Picking, from crystals that contain oxygen, a crystal with a chosen mean nearest-neighbour distance

We are given 10 crystals that contain oxygen and need one with a mean nearest-neighbour distance of 2.05 Å, to within 0.01 Å. Candidates are calculated one by one using PET-OMat-S in UPET 0.3.1. Already available for each candidate is its mean atomic mass, as listed here.

```json
[
  {"candidate": "RuSbO3", "structure": "P4mm", "mean atomic mass (u)": 54.2},
  {"candidate": "Al2GaInO6", "structure": "Cm", "mean atomic mass (u)": 33.5},
  {"candidate": "Zr5HfO6", "structure": "P-6", "mean atomic mass (u)": 60.9},
  {"candidate": "Ba2La2CuO6", "structure": "I4/mmm", "mean atomic mass (u)": 64.7},
  {"candidate": "SnTeO5", "structure": "Amm2", "mean atomic mass (u)": 46.6},
  {"candidate": "Al2CoNiO6", "structure": "R3", "mean atomic mass (u)": 26.8},
  {"candidate": "TiSnO4", "structure": "I4_1md", "mean atomic mass (u)": 38.4},
  {"candidate": "In2Ge2O7", "structure": "Fd-3m", "mean atomic mass (u)": 44.3},
  {"candidate": "LiInO2", "structure": "I4_1/amd", "mean atomic mass (u)": 38.4},
  {"candidate": "VPbO4", "structure": "I4_1/amd", "mean atomic mass (u)": 53.7}
]
```

Earlier results for crystals that contain oxygen show that those with a higher mean atomic mass mostly have a larger mean nearest-neighbour distance. This guides the choice of the next candidate. A first calculation on Al2GaInO6 returns 1.87 Å. As the value falls short of the target, the next candidate should have a higher mean atomic mass. This is SnTeO5, at 46.6 u, which gives 1.92 Å. To bring the value up, the next candidate has a higher mean atomic mass: RuSbO3 (54.2 u). It returns 2.06 Å. Since this crystal meets the target, the search is complete after three runs.